This entry determines the pressure at which the minimum direct gap of H2C4SN (P2_1/c) reaches 3.885 eV, within 0.020 eV, using HSE06+D3 calculations in VASP. The data cover the settings 0, 1.5, 3, 4.5 and 6 GPa and no others.

At 6 GPa, the starting point, the result is 3.528 eV. Too low a value at the very first setting, which lies at one end of the range, leaves settings on one side only. Of these, 3 GPa is tried next and gives 3.670 eV. A straight line through the last two runs reaches the target at about -1.5 GPa. The nearest available setting is 0 GPa, which gives 3.872 eV. With that, the result lies within the tolerance, and the search stops after three runs.